The pressure at which Au (fcc) reaches a given volume per atom

At what pressure does the volume per atom of Au (fcc) come to 16.16 Å³, within 0.09 Å³? This is answered by calculations with PET-OMAD-S, carried out in UPET 0.3.1. Calculations exist at 0, 3, 6 and 12 GPa. Settings in between were not run.

The first run, at 0 GPa, gives 16.94 Å³. At this point the value is too high. The search continues on the side given by the fact that pressure lowers the volume per atom, which leads to 3 GPa and a result of 16.63 Å³. Following a straight line through the two most recent runs, the target would be met at roughly 7.5 GPa. At 6 GPa, the nearest setting, the result is 16.36 Å³. The direction was right, but the step was too short. The next run, at 12 GPa, gives 15.91 Å³. Between the neighbouring settings 6 GPa and 12 GPa, the result passes through the target of 16.16 Å³. Neither of the two results is within the tolerance, however, so no setting is accepted. The closest result comes from 6 GPa and is 16.36 Å³. A linear estimate places the target at about 8.7 GPa.